### Search over strain along [001] under uniaxial stress for a target transverse strain of Ta4VCN4 (Cm)

It is to be determined at which strain along [001] under uniaxial stress the transverse strain of Ta4VCN4 (Cm) is 0.374 %, with a tolerance of 0.070 %. PBE calculations in Quantum ESPRESSO are used for this. The runs are limited to -3, -1.5, +1.5 and +3 %, and no other settings can be calculated.

A first run was made at -3 %, giving 0.779 %. The result so far is too high. Given that a crystal that is stretched in one direction usually shrinks across it, the appropriate next setting is +1.5 %, and the value obtained with it is -0.349 %. According to a straight line through the last two points, the target lies at about -1.4 %. A run at the nearest setting, -1.5 %, yielded 0.375 %. The target is met at -1.5 %, with 0.375 %. In total, three runs were made.